To find out which pressure gives TaNb3N4 (R-3m) a density of 9.814 g/cm³, within 0.010 g/cm³, we carry out a series of SevenNet-l3i5 calculations in SevenNet. Calculations are available only at the following settings: 0, 2, 4 and 8 GPa.

The search opens with a run at 0 GPa, which gives 9.743 g/cm³.

With the result too low, we can rely on a simple physical fact: pressure raises the density. The setting that this suggests next is 2 GPa, and it gives 9.813 g/cm³. With that, the target is met within the tolerance, and the search ends.